# Setting the mean nearest-neighbour distance of MgZn3Cd3O7 (Cm) by means of strain along [001] under uniaxial stress

The target is a mean nearest-neighbour distance of 2.0576 Å for MgZn3Cd3O7 (Cm), with a tolerance of 0.0005 Å. The setting varied is the strain along [001] under uniaxial stress. Each run uses MACE-MPA-0 in MACE 0.3.16. Calculations are available only at -1.6, -0.8, 0, +0.8 and +1.6 %.

At 0 %, the first run gives 2.0587 Å. A result that is too high calls for a change of setting. The change is chosen because stretching a crystal usually moves its atoms apart. -0.8 % is taken next. It yields 2.0560 Å. The target is 2.0576 Å. It lies between the results of -0.8 % and 0 %, which are next to each other. Neither is close enough. The best available setting is 0 %, giving 2.0587 Å. Interpolating between the two gives about -0.33 %.